At which biaxial strain in the (100) plane does the effective hole mass of CuSnH12N2O6 (P-1) come to 2.477 mₑ, within 0.030 mₑ? This is determined with r2SCAN+D3(BJ) in GPAW. No settings other than -3, -1.5, 0 and +1.5 % were considered in the runs.

Starting at 0 %, a value of 2.639 mₑ is obtained. As the result is too high and its dependence on the setting is not yet known, +1.5 % is tried as a second point. It yields 2.916 mₑ.

From the last two runs, a straight line suggests about -0.9 %. The closest setting available is -1.5 %, which yields 2.457 mₑ. This result lies within the tolerance, so no further runs are made.